We search among 9 crystals of four elements for one with a degree of spin polarisation near the Fermi level of 45.36 % within 3.00 %, computing one candidate after the other with SCAN in GPAW 26.7.0. The structures come from a prior relaxation with PBE. For each candidate, the mean atomic mass is already known:

<table>
<tr><th>candidate</th><th>mean atomic mass (u)</th></tr>
<tr><td>VFeIrGe (F-43m)</td><td>92.91</td></tr>
<tr><td>Mn2GaAg4Si (R-3m)</td><td>79.90</td></tr>
<tr><td>Li2HfCoP2 (P-4m2)</td><td>52.21</td></tr>
<tr><td>Mn3GaFe3Bi (P-6m2)</td><td>76.38</td></tr>
<tr><td>YFe2ReSi2 (Cmmm)</td><td>73.83</td></tr>
<tr><td>Mn2GaAg4Sn (R-3m)</td><td>91.22</td></tr>
<tr><td>VFeCoGe (F-43m)</td><td>59.59</td></tr>
<tr><td>Mn2GaAg4Pb (R-3m)</td><td>102.28</td></tr>
<tr><td>Al3CoNiIr (P3m1)</td><td>65.13</td></tr>
</table>

To choose candidates, we use a trend from earlier results: among crystals of four elements, a higher mean atomic mass mostly comes with a lower degree of spin polarisation near the Fermi level.

The first candidate is Mn2GaAg4Pb, and its degree of spin polarisation near the Fermi level comes out as 17.73 %. The result falls short of the target. Next comes Mn2GaAg4Sn, whose mean atomic mass is lower at 91.22 u, and it yields 18.72 %. Since the value is too low, we choose Mn2GaAg4Si, with a lower mean atomic mass of 79.90 u, and obtain 14.58 %. Contrary to the rule, Mn2GaAg4Si lands further from the target, so other factors besides the mean atomic mass matter. We continue. We need a lower mean atomic mass and take Al3CoNiIr, with 65.13 u. It returns 43.90 %. The result satisfies the target 45.36 %, so the search ends here. It takes four runs.